### Selecting from crystals of space group P-6m2 by transverse speed of sound

Among 13 crystals of space group P-6m2, which has a transverse speed of sound of 2.6 km/s, within 0.1 km/s? To find out, we calculated the transverse speed of sound of one candidate at a time with PET-OMAD-S in UPET 0.3.1.

Earlier calculations give the mean nearest-neighbour distance of every candidate. These values are collected in the table below.

\begin{tabular}{lr}
\hline
candidate & mean nearest-neighbour distance (Å) \\
\hline
Ta6AlSnC4 & 2.301 \\
HfNb2Mo3N6 & 2.163 \\
Ru6WMo & 2.672 \\
TiNb2N3 & 2.181 \\
HfVN2 & 2.117 \\
Na3Li3Sb2 & 2.920 \\
Pd2TeSe & 2.700 \\
HfNbV2N4 & 2.102 \\
Ta6AlGeC4 & 2.281 \\
Ta6AlSiC4 & 2.278 \\
NiCu3 & 2.488 \\
Zr4AlGe & 2.815 \\
CuIr3 & 2.650 \\
\hline
\end{tabular}

In earlier results for crystals of space group P-6m2, the mean nearest-neighbour distance and the transverse speed of sound mostly move in opposite directions, so that a larger mean nearest-neighbour distance goes with a lower transverse speed of sound. We use this to pick candidates.

The search begins with HfVN2. Its transverse speed of sound is 3.6 km/s.

The value lies above the target. A crystal with a larger mean nearest-neighbour distance is therefore next: Ta6AlSnC4, whose mean nearest-neighbour distance is 2.301 Å. It gives 2.6 km/s.

The search is complete: this is the crystal being looked for.